I want to know at which share of Ge replaced by C the volume per atom of SiGe (zinc blende) comes to 19.19 Å³, within 0.70 Å³. To find out, I run SCAN calculations in GPAW. I can only run the calculation at the following settings: 0, 25, 50, 75 and 100 %.

I begin at 100 %, which gives 10.37 Å³. My first run used a setting at the end of the range, and its value came out too low. Only settings on one side remain, so I try 75 % next, which gives 12.70 Å³. If I draw a straight line through the last two results, it meets the target near 5 %. I run the closest available setting, 0 %, and obtain 21.30 Å³. A straight line through the last two runs reaches the target at about 18 %. The nearest setting available is 25 %, which gives 18.04 Å³. I have to stop here without a setting that works. The target, 19.19 Å³, falls between the results for 0 % and 25 %, and these are adjacent settings. The nearer result belongs to 25 % (18.04 Å³). Linear interpolation gives about 16 % for the target.